Screening of films that contain arsenic with respect to electron affinity

For a set of 14 films that contain arsenic, a candidate with an electron affinity of 3.366 eV, within 0.040 eV, was sought. The calculations were performed with VASP and HSE06, one candidate at a time. Prior to these calculations, all structures were relaxed at the LDA level. Values of the band gap are available from earlier calculations for all candidates and are collected in the following table.

```
candidate,crystal structure,film,band gap (eV)
AlIn2As2P(010),Cm,4.1 Å,2.4
AlB3As2P2(11-20),R3m,8.5 Å,1.1
Ga4SbAsP2(11-20),–,"8 Å, As at the surface",1.6
In3AsP2(11-20),P3m1,6.3 Å,1.1
GaAlAs2(11-20),R3m,10.0 Å,1.4
AlGaSbAs(11-20),P3m1,8.3 Å,1.6
Al3BAs4(11-20),R3m,7.7 Å,1.5
In3As2P(010),Imm2,19.0 Å,1.4
Zn2Ge2As3P(110),–,"8 Å, P at the surface",1.0
AlBAs2(11-20),R3m,5.5 Å,1.1
B2SbAs(11-20),R3m,3.5 Å,1.8
Al2BiAs(11-20),R3m,8.4 Å,1.2
Zn2AsBr(11-20),R3m,6.1 Å,2.3
Zn2Ge2BiAs3(110),–,"8 Å, Bi at the surface",0.6
```

Earlier results for films that contain arsenic show that those with a larger band gap mostly have a smaller electron affinity. This trend was used to guide the choice of candidates.

The first candidate was Zn2AsBr(11-20), for which an electron affinity of 3.461 eV was obtained. This result is too high, so a crystal with a larger band gap was chosen next: AlIn2As2P(010), whose band gap is 2.4 eV. It gave 3.375 eV. With this value, the crystal sought was found, and no further candidates were examined.